At which share of Ge replaced by Si does the density of HfRhGe (P-62m) come to 11.183 g/cm³, within 0.050 g/cm³? This is answered with calculations using PBE in VASP 6.6.1. At settings other than 0, 33.3, 66.7 and 100 %, no runs could be done.

The search begins at 0 %, and the result there is 11.813 g/cm³.

With the first run at the limit of the range and its value too high, only the settings on the far side were left to try. 66.7 % came next and gave 11.177 g/cm³.

The difference from the target is within the tolerance, and the search was complete after two runs.

Exactly 11.183 g/cm³ would lie at about 66.1 %, based on interpolation between the runs.